## Finding the share of Te replaced by S that gives Zn4Te3Se (R3m) a chosen lattice parameter c

We look for the share of Te replaced by S that gives Zn4Te3Se (R3m) a lattice parameter c of 13.304 Å, to within 0.070 Å. Each run is a PBE calculation in SIESTA. Only a limited set of settings is available. It consists of 0, 16.7, 50, 83.3 and 100 %.

The first run, at 16.7 %, gives 14.137 Å. The result is too high. One run says nothing about direction. So 0 % is tried. The result is 14.340 Å. A straight line through the last two runs reaches the target near 85 %. The closest available setting is 83.3 %. It gives 13.266 Å. That is close enough to 13.304 Å. The search stops after three runs.